Effective hole mass of WMo3S8 (Pmm2) as a function of biaxial strain in the (010) plane

We look for the biaxial strain in the (010) plane at which WMo3S8 (Pmm2) has an effective hole mass of 0.693 mₑ. A deviation of up to 0.005 mₑ is accepted. Each run is an rSCAN calculation with GPAW. The geometries come from an earlier relaxation with r2SCAN+rVV10. The list of possible settings is fixed: 0, +1, +2 and +3 %. Runs at other settings are not possible.

Run 1 is at +2 % and gives 0.661 mₑ. Too low so far. We do not yet know which way to move, so we test 0 %. This gives 0.735 mₑ.

A straight line through the last two runs reaches the target at about +1.1 %. The nearest available setting is +1 %, which gives 0.695 mₑ. This value is close enough to the target of 0.693 mₑ. The search took three runs.